For CuPd2Sn (P4/mmm), we search for the pressure that brings the density to 11.3 g/cm³. A result within 0.1 g/cm³ counts as a match. The method is PBEsol, and the program is the unnamed code. The runs are limited to 0, 2, 4 and 6 GPa.

We begin with a run at 0 GPa. It gives 10.9 g/cm³. It is known that pressure raises the density. The current value is too low, so the next setting was 4 GPa. This run gave 11.1 g/cm³. We moved in the right direction but did not reach the target. So we continue to 6 GPa. The result is 11.3 g/cm³. This result is within the tolerance. The search took three runs in total.

The table below lists all runs in the order they were made.

```
pressure (GPa)  density (g/cm³)
0                          10.9
4                          11.1
6                          11.3
```